Among 15 crystals that contain gallium, a crystal with an effective hole mass of 2.05 mₑ within 0.08 mₑ is sought. The candidates are calculated one after another with PBE+D3 in SIESTA 5.4.2. For each candidate, the band gap obtained in earlier calculations is given in the table below.

\begin{tabular}{lr}
\hline
candidate & band gap (eV) \\
\hline
AlGa4P5 (I-4) & 1.68 \\
AlGaInP3 (Cm) & 1.11 \\
GaInP2 (Cm) & 0.99 \\
GaN (wurtzite) & 1.83 \\
Ga4TeSeS2 (P3m1) & 0.40 \\
GaInS2 (R3m) & 0.88 \\
Ga8Te3Se3S2 (Pm) & 0.50 \\
Cs3RbGa4S8 (C2) & 3.09 \\
Al2GaInSiO8 (Cm) & 2.28 \\
Ga7InSe4S4 (Cm) & 0.94 \\
Ga2In3AsP4 (R3m) & 0.41 \\
Ga3AlN4 (Pm) & 2.34 \\
Ga5AsP4 (I-4) & 1.43 \\
AlGa4As5 (I-4) & 0.66 \\
GaBiO3 (R-3c) & 2.36 \\
\hline
\end{tabular}

The choice of candidates was guided by earlier results for crystals that contain gallium, according to which those with a larger band gap mostly show a larger effective hole mass. Calculation of Ga3AlN4 as the first candidate yields 0.55 mₑ. This result is too low, so a crystal with a larger band gap is taken next: Cs3RbGa4S8, with a band gap of 3.09 eV. It gives 2.07 mₑ. This crystal meets the target within the tolerance and is thus the one being looked for.